The task is to find the share of P replaced by As at which B2PN (P3m1) has a density of 4.186 g/cm³, allowing a deviation of 0.080 g/cm³. To do so, we perform calculations with GFN1-xTB in tblite. It should be kept in mind that runs are possible at 0, 33.3, 66.7 and 100 % and at no other settings.

Our starting point is 100 %, which gives 4.702 g/cm³. Since the first run sat at the edge of the available settings and its value was too high, the remaining settings all lie on one side. Of these, 33.3 % is tried next and gives 3.655 g/cm³. Assuming a straight line through the two most recent points, we expect the target at about 67 %. The run at 66.7 %, the nearest available setting, gives 4.194 g/cm³. The result meets the target of 4.186 g/cm³ within the tolerance, and no further runs are needed.